## Setting the lattice parameter c of SrHfP2 (R-3m) by adjusting the pressure

At which pressure does the lattice parameter c of SrHfP2 (R-3m) come to 20.39 Å, within 0.01 Å? This is determined here with PBEsol calculations carried out in the unnamed code. Only the settings 0, 0.5, 1, 1.5 and 2 GPa are available for the runs.

The search begins at 0 GPa, where the result is 20.42 Å. So far the value is too high. Since pressure usually shortens the lattice parameters, the next setting should lie on the side that corrects this, and 0.5 GPa was chosen. It gave 20.39 Å. This result lies close enough to the target, so no further runs are needed.